There are 12 crystals of three elements. We need one with an effective electron mass of 0.246 mₑ within 0.030 mₑ. Each candidate is run separately with vdW-DF-cx in VASP. The crystal structures were relaxed beforehand with PBEsol.

Band gap for each candidate, known from earlier calculations:

\begin{tabular}{lrr}
\hline
candidate & structure & band gap (eV) \\
\hline
Sc2GaN3 & Immm & 0.8 \\
Mg4AsCl5 & P-62m & 2.6 \\
CdPbSe2 & P3m1 & 0.9 \\
GaAlN2 & R3m & 2.7 \\
ZnSiN2 & R3m & 0.7 \\
Sc4InN5 & R-3m & 0.4 \\
ZrGeO4 & P4/nbm & 3.6 \\
Zn5HgS6 & P3m1 & 1.0 \\
ScInN2 & P4/mmm & 0.6 \\
Li7NbO6 & R3 & 3.8 \\
Al2GaN3 & Immm & 2.7 \\
Sr2SnO4 & I4/mmm & 2.9 \\
\hline
\end{tabular}

Guide for the choice: among crystals of three elements, a larger band gap has mostly come with a larger effective electron mass in earlier results. Start: ZrGeO4, with an effective electron mass of 1.003 mₑ. Above target. Next candidate: Mg4AsCl5, whose band gap is smaller at 2.6 eV. Result: 0.311 mₑ. Too high. Next is a crystal with a smaller band gap: CdPbSe2, at 0.9 eV. It gives 0.337 mₑ. The run on CdPbSe2 did not follow the band gap trend. The result moved away from the target. The search goes on. To bring the value down, the next candidate has a smaller band gap. This is ZnSiN2 at 0.7 eV, giving 0.227 mₑ. That matches the target of 0.246 mₑ. This is the crystal sought.